Among 15 crystals of space group P-4m2 that contain arsenic, I looked for one with a lattice parameter a of 4.1504 Å within 0.0300 Å, calculating the lattice parameter a with PET-OMat-S in UPET 0.3.1 for one candidate at a time.

The table below gives the known mean atomic mass of every candidate.

| candidate | mean atomic mass (u) |
|---|---|
| GaSbAs2 | 85.3 |
| Ga2AsN | 57.1 |
| Ga2AsP | 61.3 |
| B2BiAs | 76.4 |
| Ga3Sb2As | 87.9 |
| AlBAs2 | 46.9 |
| Mg4ZnCdAs4 | 57.5 |
| GaInAs2 | 83.6 |
| In2AsP | 83.9 |
| Li2TiCoAs2 | 45.1 |
| Ga3AsP2 | 57.7 |
| Al2AsP | 40.0 |
| Mg2ZnAs2 | 52.8 |
| TiAl2GaAs4 | 58.9 |
| In2AsN | 79.6 |

For crystals of space group P-4m2 that contain arsenic, previous results indicate that the lattice parameter a is mostly larger when the mean atomic mass is higher. This guided my selection.

1. I began with Al2AsP and found a lattice parameter a of 3.9725 Å.
2. With the result too low, I selected Mg2ZnAs2, which has a higher mean atomic mass of 52.8 u. It yielded 3.9174 Å.
3. With Mg2ZnAs2, the value went the wrong way, despite the rule of thumb. I conclude that the mean atomic mass is not all that counts, and I continued with the remaining candidates. With the result too low, I selected B2BiAs, which has a higher mean atomic mass of 76.4 u. It yielded 3.6498 Å.
4. For B2BiAs the value moved away from the target rather than toward it. The mean atomic mass therefore does not account for everything, but I kept using it as a guide. Since the result is below the target, the next candidate was GaSbAs2, with a higher mean atomic mass of 85.3 u. This gave 4.1700 Å.

With this result inside the tolerance, I identified this crystal as the one sought.